The pressure is varied until the product of resistivity and mean free path of MoP (WC type), calculated with PBEsol in the unnamed code, lies within 0.01 ×10⁻¹⁶ Ω m² of 11.01 ×10⁻¹⁶ Ω m². The choice is limited to 0, 2, 4 and 6 GPa, since runs are possible only there.

The first result, at 0 GPa, is 11.05 ×10⁻¹⁶ Ω m². At the first setting, which lies at one end of those available, the value is too high. It follows that the next candidate is 4 GPa. This run gives 10.94 ×10⁻¹⁶ Ω m². A straight line through the last two runs reaches the target at about 1.5 GPa. The nearest available setting, 2 GPa, gives 11.00 ×10⁻¹⁶ Ω m². The search therefore ends, since the result is within the tolerance.

For reference, the runs are listed below in the order they were made.

| pressure (GPa) | resistivity × mean free path (×10⁻¹⁶ Ω m²) |
|---|---|
| 0 | 11.05 |
| 4 | 10.94 |
| 2 | 11.00 |